Tuning the band gap of SnS2 (Fd-3m) by shear strain between [001] and [110]

For SnS2 (Fd-3m), the shear strain between [001] and [110] is varied until the band gap is within 0.006 eV of 0.934 eV. The runs use PBEsol in Quantum ESPRESSO. No runs can be made at settings other than 0, +1.2, +2.4 and +3.6 %.

Starting at 0 %, the result is 1.047 eV. The first run used the setting at one end of the range. Its value was too high. Only settings on one side are left, so +2.4 % is next. It gives 0.977 eV. The last two runs define a straight line that meets the target at about +3.9 %. Running at the nearest available setting, +3.6 %, gives 0.931 eV. With this result the target of 0.934 eV is met within the tolerance, after three runs in total.

For reference, all runs are tabulated below in the order of execution.

```
strain (%)	band gap (eV)
0	1.047
2.4	0.977
3.6	0.931
```